I look among 12 crystals that contain tantalum for one with a longitudinal speed of sound of 7.1 km/s within 0.1 km/s, calculating each candidate in turn with MACE-MPA-0 in MACE.

The table gives the known mean atomic mass of each candidate.

```
candidate           mean atomic mass (u)
Ta3Nb3C2S4 (P-3m1)                    81
TiTaSi2 (Pmc2_1)                      71
TaNb2Sb (Ama2)                       122
Ta3V3N4 (P4mm)                        75
Ti2TaSi4Ge2 (C222)                    59
Ta3VN5 (Cm)                           74
Hf2TaNiSi4 (Pm)                       89
Ta5WN3 (Cm)                          126
TaAlW4Mo2 (P4/mmm)                   142
Ta5V3N8 (Fmm2)                        73
Ta2Nb2AsP3 (Pm)                       89
TaNb2C3 (P-3m1)                       67
```

Earlier results for crystals that contain tantalum show that those with a higher mean atomic mass mostly have a lower longitudinal speed of sound. I used this to choose among the candidates.

1. My first calculation is for TiTaSi2 and gives 6.1 km/s.
2. The result is too low. I move to a lower mean atomic mass and try Ti2TaSi4Ge2 (59 u), which gives 7.1 km/s.

It matches the target of 7.1 km/s, so the search ends with this crystal.